We want the share of Sn replaced by Si at which Sn (diamond) has a shear modulus of 52.0 GPa, give or take 2.0 GPa. The runs below use PET-OMAD-S in UPET. The settings available are 0, 37.5, 50, 87.5 and 100 %. No other values can be run.

A first calculation at 87.5 % comes out at 41.3 GPa. This falls short of the target. To find out which way to move, the next run is at 37.5 %, and it comes out at 23.9 GPa.

That step went the wrong way, so the next run is on the other side, at 100 %. It gives 50.7 GPa. That is within the tolerance, so the search stops here.